Finding the pressure that gives TaVO5 (I4mm) a target lattice parameter a

I look for the pressure that gives TaVO5 (I4mm) a lattice parameter a of 5.0838 Å, within 0.0010 Å. Method: PBEsol, run in VASP 6.6.1. I can only run the calculation at 0, 2, 4 and 6 GPa.

At 0 GPa the result is 5.0940 Å. The value so far is too high. Since pressure usually shortens the lattice parameters, I moved to 4 GPa, which gave 5.0746 Å. A straight line through the last two runs reaches the target at about 2.1 GPa. The nearest setting available is 2 GPa, which gives 5.0833 Å. That meets the target of 5.0838 Å, and I end the search.

The table lists every run so far, in the order of execution.

| pressure (GPa) | a (Å) |
|---|---|
| 0 | 5.0940 |
| 4 | 5.0746 |
| 2 | 5.0833 |